We searched 13 crystals of space group C2 for one with a Debye temperature of 239.34 K (within 20.00 K). Candidates were calculated one after another with MACE-MPA-0 in MACE.

Earlier calculations had given the mean nearest-neighbour distance for every candidate, as shown in the following table.

| candidate | mean nearest-neighbour distance (Å) |
|---|---|
| V2MnCdO7 | 1.8257 |
| MgZnCd2Hg2Te6 | 2.7995 |
| MgZn2CdO4 | 2.0074 |
| AlGa3InAs5 | 2.5090 |
| FeNi2Pd2Pt | 2.6483 |
| Na3LiAl4O8 | 1.8864 |
| GaIn10Sn | 3.2676 |
| Ti7CrCN3 | 2.0379 |
| Zn2Cu4GeSnSe8 | 2.4482 |
| NaGaSiGeO6 | 1.7809 |
| LuYSi2O7 | 1.7507 |
| Ge2SnO6 | 1.7853 |
| ZrTa2Si4Ge2 | 2.6337 |

For crystals of space group C2, earlier results indicated that the Debye temperature is mostly lower where the mean nearest-neighbour distance is larger. The choice was guided by this.

1. The first candidate was MgZn2CdO4, and its Debye temperature came out as 326.14 K.
2. This was too high, so a crystal with a larger mean nearest-neighbour distance came next: Zn2Cu4GeSnSe8, whose mean nearest-neighbour distance is 2.4482 Å. It gave 238.60 K.

This was the crystal we were looking for, so the search ended after two runs.